### Selection of a crystal by effective hole mass from crystals of space group R3m

Calculations with HSE06 in VASP were made for one candidate after another, to find among 12 crystals of space group R3m one with an effective hole mass of 0.25 mₑ within 0.01 mₑ. Earlier calculations had already given the minimum direct gap of every candidate. These values were as follows.

```
candidate  minimum direct gap (eV)
GeTe                           1.0
InCdAsTe                       0.4
ScAgSeS                        2.7
InBN2                          2.1
AgSbSeS                        1.3
AlCdSbSe                       1.2
ZnAlPS                         3.1
CuCSN                          3.7
ZnInAsSe                       1.0
ZnAlSeN                        0.3
ZnAlSbSe                       1.0
GaCdSbSe                       0.9
```

Among crystals of space group R3m, a larger minimum direct gap had mostly gone with a larger effective hole mass in earlier results, and the candidates were chosen accordingly.

The first candidate, AlCdSbSe, gave an effective hole mass of 0.21 mₑ.

The value lay below the target. AgSbSeS, with a larger minimum direct gap of 1.3 eV, was calculated next and gave 0.24 mₑ.

With this result, the crystal that had been sought was found after two runs.